The question is at which biaxial strain in the (0001) plane the density of Nb3MoSeS7 (P3m1) reaches 4.996 g/cm³, within 0.006 g/cm³. Calculations with PBE+D3(BJ) in VASP 6.6.1 answer it. Runs could be performed at 0, +0.5, +1 and +1.5 % and at no other settings.

Starting at +1 %, the result is 4.956 g/cm³. It is known that stretching a crystal usually lowers its density. As the current value is too low, the next run uses 0 % and gives 5.037 g/cm³. Drawn through the last two runs, a straight line meets the target at about +0.51 %. The next run is at +0.5 %, the nearest setting, and gives 4.996 g/cm³. The search thus ends after three runs, the target of 4.996 g/cm³ being met within the tolerance.